## Linear thermal expansion coefficient at 300 K across crystals of space group Pmma: a screening study

Among 13 crystals of space group Pmma, the search is for one with a linear thermal expansion coefficient at 300 K of 24.93 ×10⁻⁶/K within 0.60 ×10⁻⁶/K, using PET-OMAD-S calculations in UPET, one candidate at a time. The table below lists the shear modulus for each candidate, taken from earlier calculations.

| candidate | shear modulus (GPa) |
|---|---|
| VPt | 120 |
| ScTi | 26 |
| SiGe | 45 |
| IrMo | 160 |
| TaPt | 109 |
| PtW | 147 |
| OsRe | 189 |
| MgCd | 15 |
| PtRe | 141 |
| IrW | 165 |
| CdAu | 24 |
| NbPt | 100 |
| PtMo | 142 |

Among crystals of space group Pmma, a higher shear modulus has mostly gone with a smaller linear thermal expansion coefficient at 300 K in earlier results. The choice of candidates follows this trend.

1. A first calculation, for VPt, yields a linear thermal expansion coefficient at 300 K of 8.15 ×10⁻⁶/K.
2. Since the result is below the target, the next candidate has a lower shear modulus. The choice is MgCd (15 GPa), which gives 24.85 ×10⁻⁶/K.

This crystal is the one the search was looking for, found after two runs.